### Searching crystals that contain tellurium for a wanted volume per atom

The aim is to find, among 11 crystals that contain tellurium, a crystal whose volume per atom is 26.933 Å³ within 0.200 Å³. We calculate one candidate after another, using LDA in SIESTA. The table below lists the known mean atomic mass of each candidate.

```
candidate          mean atomic mass (u)
NbMoTeSe3 (P3m1)                     92
Cd2TeSe (R-3m)                      108
Zn3TeS2 (P3m1)                       65
Al2Cu2TeS3 (C2)                      51
CdPbTeSe (R3m)                      132
Pt2Bi2Te5 (P-3m1)                   161
NbTe2 (P6_3/mmc)                    116
Mg5TeSe2S2 (Imm2)                    47
NiTe2 (CdI2 type)                   105
GaGeTe (R-3m)                        90
PbTe (P6_3/mmc)                     167
```

Within crystals that contain tellurium, earlier results show the mean atomic masses and volumes per atom mostly rising together, with a higher mean atomic mass usually meaning a larger volume per atom. This is what guides our choice.

Zn3TeS2 goes first, with a volume per atom of 21.142 Å³. Since this falls short, the next candidate should have a higher mean atomic mass. We take NiTe2, with 105 u, and get 21.791 Å³. To bring the result up, we choose CdPbTeSe, whose mean atomic mass is higher at 132 u. The calculation gives 27.054 Å³. With this result inside the tolerance, the search has found its crystal after three runs.